**In search of the right strain along [001] under uniaxial stress: the volume per atom of GaInAsP (Pmm2)**

The aim here is to find the strain along [001] under uniaxial stress at which GaInAsP (Pmm2) attains a volume per atom of 23.77 Å³, to within 0.01 Å³. The answer comes from calculations with PBEsol, run in VASP. Calculations are available only at the following settings: -3.6, -2.4, -1.2 and 0 %.

Starting at 0 % gives a value of 23.95 Å³. It is well established that stretching a crystal usually gives it more volume. As the current result was too high, the setting -1.2 % was the sensible next choice, and it returned 23.86 Å³. On a linear estimate from the last two runs, the target lies near -2.4 %. The nearest setting on offer is -2.4 %, with a result of 23.77 Å³. This meets the target within the tolerance, and three runs were needed in all.